NbP (WC type) and its minimum optical phonon frequency: a scan of biaxial strain in the (10-10) plane

The aim is to find the biaxial strain in the (10-10) plane at which the minimum optical phonon frequency of NbP (WC type) reaches 333 cm⁻¹, to within 1 cm⁻¹. This is determined from calculations with r2SCAN in GPAW 26.7.0. Runs can be carried out at -2.25, -1.5, -0.75 and 0 %, and nowhere in between.

At 0 %, the first calculation gives 313 cm⁻¹.

A value below the target from the first run, taken at an end of the range, leaves only one direction open. Next in that direction is −1.5 %, with a result of 333 cm⁻¹. This meets the target within the tolerance, so the search is complete after two runs.